## Which of the films with (010) faces has the electron affinity I want?

Using optB88-vdW in VASP 6.6.1, I searched 8 films with (010) faces for an electron affinity of 4.041 eV, within 0.060 eV, one calculation at a time. The atomic positions and cells had been relaxed with PBEsol before I ran these calculations. For each candidate, the band gap is known from earlier calculations. Here are the values.

| candidate | crystal structure | film | band gap (eV) |
|---|---|---|---|
| AlGa2As3(010) | Imm2 | 6.0 Å | 0.270 |
| Sc2InN3(010) | Immm | 9.1 Å | 1.216 |
| AlBN2(010) | Cm | 6.8 Å | 1.790 |
| GeSnTeSe(010) | R3m | 4.2 Å | 0.801 |
| Al2In3SbAs4(010) | Cm | 8.5 Å | 1.063 |
| Sn2TeS(010) | Cm | 8.5 Å | 0.705 |
| Ge5Te2Se2S(010) | Cm | 8.0 Å | 0.716 |
| In3As2P(010) | Imm2 | 19.2 Å | 0.453 |

To pick the next candidate, I leaned on a pattern seen in earlier results for films with (010) faces: where the band gap is larger, the electron affinity is mostly smaller.

First up is Ge5Te2Se2S(010), with an electron affinity of 4.277 eV.

Since the value is too high, I chose GeSnTeSe(010), with a band gap of 0.801 eV, which is larger. The result is 4.087 eV.

This is the crystal I was looking for, and the search ends after two runs.